The aim here is to find the biaxial strain in the (0001) plane at which GaInAs2 (P3m1) has a volume per atom of 26.47 Å³, within 0.03 Å³, using PBE calculations in VASP. Runs are possible at -1.5, -1, -0.5 and 0 % and at no other setting.

The search begins with a run at 0 %. The result is 26.69 Å³.

Because stretching a crystal usually gives it more volume and the current value is too high, the workflow selects -0.5 % as the next setting. It returns 26.48 Å³. The result is close enough to 26.47 Å³, and the search stops here after two runs.